The question here is at which share of S replaced by Se the mean nearest-neighbour distance of Bi2S3 (R-3m) reaches 2.823 Å, within 0.006 Å. Calculations with PBE+D3(BJ) in VASP answer it. One thing to be aware of is that the setting cannot be varied freely. Runs are possible at 0, 33.3, 66.7, 83.3 and 100 % and at no other values.

At 83.3 %, the starting point, the result is 2.862 Å. Too high so far. To see which way the value moves, a second run was made at 100 %, with the result 2.905 Å.

Drawing a straight line through the last two results puts the target at roughly 68 %. The closest setting I could use is 66.7 %, and it gives 2.827 Å. This result is within the tolerance, which ends the search.